There are 11 candidates, all crystals of space group P6_3mc. The goal is a Debye temperature of 284 K, with a tolerance of 10 K. Calculations use PBEsol in the unnamed plane-wave code, one crystal at a time.

Earlier calculations supply the mean nearest-neighbour distance for each candidate. The table below gives them.

```
candidate   mean nearest-neighbour distance (Å)
YGaCO                                    2.0521
MgZn2O3                                  1.9708
ScGaAu                                   2.6711
TiRuWC                                   2.2400
AlGaInAs3                                2.4835
LaAuPb                                   2.9730
Zr2Mo2SiC3                               2.2452
CaInAsO                                  2.2871
AlGaInP3                                 2.3911
AlGaInN3                                 1.9448
AlGaInSb3                                2.6879
```

Among crystals of space group P6_3mc, a larger mean nearest-neighbour distance mostly goes with a lower Debye temperature. Earlier results show this. The choice of candidate follows it. First up: AlGaInP3, with a calculated Debye temperature of 386 K. Too high. AlGaInSb3, with a larger mean nearest-neighbour distance of 2.6879 Å, comes next. It yields 229 K. Linear estimate for the mean nearest-neighbour distance: about 2.5839 Å. Nearest remaining candidate: ScGaAu, at 2.6711 Å. Result: 283 K. This is the crystal that was looked for. The search took three runs.